**Search over pressure for the target lattice parameter c of ZnSe3N (C2/m)**

At which pressure does the lattice parameter c of ZnSe3N (C2/m) reach 6.592 Å, within 0.020 Å? We answer this with PBE+D3(BJ) calculations in CP2K 2026.2. For this question, the workflow performs runs at 0, 1.5, 3 and 4.5 GPa and at no intermediate setting.

We start at 0 GPa and obtain 6.824 Å. The current result is too high, and pressure usually shortens the lattice parameters. The next run therefore uses 3 GPa and yields 6.581 Å. With the result inside the tolerance around the target of 6.592 Å, the search finishes after two runs. An interpolation between the runs places a value of exactly 6.592 Å near 2.86 GPa.